In search of the right pressure: the mean nearest-neighbour distance of NiSi2 (fluorite)

My question here is simple: what pressure brings the mean nearest-neighbour distance of NiSi2 (fluorite) to 2.3270 Å, give or take 0.0010 Å? To find out, I ran PBEsol calculations in CP2K 2026.2. Only the following settings could be computed: 0, 1.5, 3 and 4.5 GPa.

The first calculation, at 0 GPa, comes out at 2.3409 Å. So far the value was too high. It is well established that pressure usually brings the atoms closer together, so the next setting to try was 1.5 GPa, and it gave 2.3336 Å.

Drawing a straight line through the last two results, I expect the target near 2.9 GPa. I ran the closest available setting, 3 GPa, and got 2.3266 Å. That meets the target: at 3 GPa, the value is 2.3266 Å, after three runs in total.